## Search over thickness of a film with (110) faces for a chosen mean nearest-neighbour distance in Ti (fcc)

The mean nearest-neighbour distance of Ti (fcc) is to be brought to 2.8057 Å, within 0.0100 Å, by adjusting the thickness of a film with (110) faces. Each setting is calculated with SevenNet-l3i5 using SevenNet 0.13.0. Calculations are available only at the following settings: 4.3, 8.6, 12.9 and 17.2 Å.

At 4.3 Å, the first run yields 2.6116 Å. The search proceeds to 8.6 Å and obtains 2.7573 Å. This follows from the first run, made at the edge of the range, having returned too low a value, which left only one side to explore. The change was in the right direction but too small. Going on to 12.9 Å gives 2.7757 Å. That moved towards the target without reaching it, so the search goes further, to 17.2 Å, which gives 2.8074 Å. As this falls within the tolerance, the search is complete.